# The maximum zone-centre phonon frequency without LO shift of Ru (hcp) as a function of pressure

Using GFN1-xTB in tblite, I searched for the pressure that brings the maximum zone-centre phonon frequency without LO shift of Ru (hcp) to 234 cm⁻¹, within 2 cm⁻¹. The settings are limited to 0, 3, 6 and 9 GPa, so any run has to use one of them.

The search began at 3 GPa, with a result of 210 cm⁻¹. The value is too low, and one run alone does not show the direction. A second run at 0 GPa gave 197 cm⁻¹. Following a straight line through the last two runs leads to about 8.5 GPa. The nearest available setting, 9 GPa, gave 233 cm⁻¹. Since this lies within the tolerance, no further runs were needed. The search took three runs in total.